### Search for the shear strain between [11-20] and [1-100] that gives SiC (P6_3mc) a target band gap

For SiC (P6_3mc), the shear strain between [11-20] and [1-100] is varied until the band gap equals 1.91 eV within 0.05 eV. All runs use PBE in VASP. Calculations are possible at 0, +2.25, +4.5 and +6.75 % and at no other setting.

First, +2.25 % is tried, giving 2.05 eV. Too high. Since one run does not show which way to go, 0 % is tried next and gives 2.22 eV. A straight line through the last two runs reaches the target at about +4.1 %. The nearest available setting, +4.5 %, gives 1.79 eV. The results of +2.25 % and +4.5 %, two neighbouring settings, lie on either side of 1.91 eV. Neither is within the tolerance, so no setting is found. The nearer result is that of +4.5 %, 1.79 eV. Interpolating linearly gives an estimate of about +3.5 %.